### Finding the pressure that gives Li2NbOsS6 (R-3) the wanted mean nearest-neighbour distance

The target is a mean nearest-neighbour distance of 2.3489 Å for Li2NbOsS6 (R-3), within 0.0020 Å, and the setting to be found is the pressure. All runs use SevenNet-l3i5 in SevenNet 0.13.0. Runs are possible at 0, 2, 4, 6 and 8 GPa and at no other setting.

A first run at 2 GPa gives 2.3744 Å. With the result too high, the choice of the next setting follows from the fact that pressure usually brings the atoms closer together. Running 4 GPa gives 2.3615 Å. A linear estimate from the last two runs puts the target at about 6.0 GPa. We run the nearest available setting, 6 GPa, and get 2.3500 Å. That result is close enough to 2.3489 Å, and the search stops.